For BN (P6_3/mmc), we searched for the pressure that brings the minimum direct gap to 4.23 eV, allowing a deviation of 0.01 eV, using LDA as implemented in GPAW 26.7.0. Runs are available at 0, 2, 4 and 8 GPa and at no other settings.

Beginning at 0 GPa, we find 4.45 eV.

Because the first run was already at a limit of the range and came out too high, the remaining choices all fall on one side. 4 GPa was next in line and produced 4.22 eV.

The result falls within the tolerance, so this setting is the one we keep.

An interpolation between the runs places a value of exactly 4.23 eV at roughly 3.83 GPa.